**Search among crystals that contain fluorine for a given minimum direct gap**

9 crystals that contain fluorine. Looking for a minimum direct gap of 6.7 eV (within 0.2 eV). One calculation per candidate, LDA in PySCF 2.15.1. Relaxation was done separately, with r2SCAN. Known mean atomic mass for each candidate:

\begin{tabular}{lrr}
\hline
candidate & structure & mean atomic mass (u) \\
\hline
CaF2 & P-62m & 26.0 \\
Na3TeF & Pm-3m & 43.1 \\
Rb3TeF & Pm-3m & 80.6 \\
LiF & rock salt & 13.0 \\
LiF & zinc blende & 13.0 \\
SrF2 & P-62m & 41.9 \\
LiF & wurtzite & 13.0 \\
BaF2 & P-62m & 58.4 \\
K3TeF & Pm-3m & 52.8 \\
\hline
\end{tabular}

Earlier results on crystals that contain fluorine: as the mean atomic mass rises, the minimum direct gap mostly falls. A higher mean atomic mass usually means a smaller minimum direct gap. This guides which candidate to try.

Started with LiF (wurtzite). Got 7.5 eV. Over target, so higher mean atomic mass next. Candidate CaF2, mean atomic mass 26.0 u. Result: 6.8 eV. This is the one. We stop here.